The aim is the share of Si replaced by C at which Si (I4/mmm) has a mean nearest-neighbour distance of 1.939 Å, to within 0.040 Å. Calculations use PET-OMat-S in UPET. The available settings are 0, 25, 50, 75 and 100 %. No other setting can be run.

The search begins at 0 %, with a result of 2.354 Å. The first run used the setting at one end of the range, and its result was too high. Only settings on one side remain, so the next run used 50 %, which gave 1.752 Å. The last two runs, joined by a straight line, point to about 34 %. At 25 %, the nearest available setting, the result is 1.947 Å. Since the result is within the tolerance, the search ends.

For reference, the runs described so far are listed below in the order of their execution.

| share replaced (%) | mean nearest-neighbour distance (Å) |
|---|---|
| 0 | 2.354 |
| 50 | 1.752 |
| 25 | 1.947 |